# Lattice parameter a of PtSi (Pnma) as a function of share of Pt replaced by Pd

Calculations with PET-OMAD-S in UPET 0.3.1 were used to find the share of Pt replaced by Pd that brings the lattice parameter a of PtSi (Pnma) to 5.577 Å within 0.001 Å. Within this data set, the setting takes the values 0, 6.25, 12.5 and 25 % only.

A first run was made at 6.25 %. It gives 5.574 Å.

Too low. With only one run, the direction is unknown, so 12.5 % was tried next. The result is 5.570 Å.

A linear estimate based on the last two runs gives about 1.6 %. Of the available settings, 0 % is closest. It yields 5.577 Å.

The result agrees with the target of 5.577 Å within the tolerance, so no further runs were made.